**Matching a target formation energy among crystals that contain gallium**

This search uses PBEsol in VASP 6.6.1 to calculate the formation energy of 12 crystals that contain gallium, one at a time, until one comes to -1.8185 eV/atom within 0.0800 eV/atom.

Each candidate's mean nearest-neighbour distance is available from earlier work, summarised here:

```
candidate  structure  mean nearest-neighbour distance (Å)
Ga3SbAs2        C222                                 2.49
GaInS3           R3c                                 2.41
ScGa2         P6/mmm                                 2.63
Mn3GaCo4      P4/mmm                                 2.42
YGaPb          P-62m                                 2.87
MgZnGa4O8      F-43m                                 1.98
GaAuNCl          R3m                                 2.35
GaFeBi2O6         R3                                 2.01
GaNi6Si2       P-62m                                 2.35
GaIn3P4         Pmmm                                 2.70
AlGa2AsP2       P3m1                                 2.37
V4AlGaB4        Cmmm                                 2.04
```

In earlier results for crystals that contain gallium, a higher formation energy mostly came with a larger mean nearest-neighbour distance, so the mean nearest-neighbour distance serves as a guide.

The search opens with GaNi6Si2, and the result is -0.5117 eV/atom. The result is above the target. Moving to a smaller mean nearest-neighbour distance, we try MgZnGa4O8 (1.98 Å), which gives -2.0697 eV/atom. Using a linear estimate, a mean nearest-neighbour distance of about 2.04 Å should hit the target. The best match left is V4AlGaB4, with 2.04 Å, and its result is -0.6002 eV/atom. Joining the last two results with a straight line suggests a mean nearest-neighbour distance near 1.99 Å. Among those left, GaFeBi2O6 is nearest with 2.01 Å. It comes out at -1.4301 eV/atom. Result: no crystal found. The expected mean nearest-neighbour distance is somewhere between 1.98 Å and 2.01 Å, going by the data so far and the rule used to pick candidates. No untried candidate lies in that interval. For reference, the closest value came from MgZnGa4O8: -2.0697 eV/atom.